# Search over pressure for a chosen volume per atom in Sb (R-3m)

For Sb (R-3m), the pressure giving a volume per atom of 22.37 Å³ within 0.40 Å³ is sought by calculation (PBEsol, the unnamed code). Settings that can be run are limited to -2, -1, 0, 0.9, 2.1, 3, 4.5, 7, 9, 15, 22.5, 30, 50, 75 and 100 GPa.

Run 1, at 0 GPa, gives 28.19 Å³.

With the value too high, 7 GPa is taken next, since pressure lowers the volume per atom. Obtained: 25.32 Å³.

A linear estimate gives about 14.20 GPa. Run at 15 GPa, nearest possible: 23.62 Å³.

The last two runs, joined by a straight line, put the target near 20.88 GPa. At 22.5 GPa, the nearest setting, the result is 22.43 Å³.

The target was 22.37 Å³, and this result is within tolerance. Done.